## Strain along [010] under uniaxial stress required for a target volume per atom in Si2GeSn (Fmm2)

Si2GeSn (Fmm2): the strain along [010] under uniaxial stress is sought at which the volume per atom equals 25.91 Å³ within 0.01 Å³. Runs use GFN1-xTB in tblite 0.8.0. The available settings are limited to -1.5, -1, -0.5 and 0 %.

Run 1 at 0 % yields 25.94 Å³.

The last result was too high. Given that stretching a crystal usually gives it more volume, −0.5 % is chosen next. It yields 25.91 Å³.

The target was 25.91 Å³. This result is within tolerance, and the search stops here.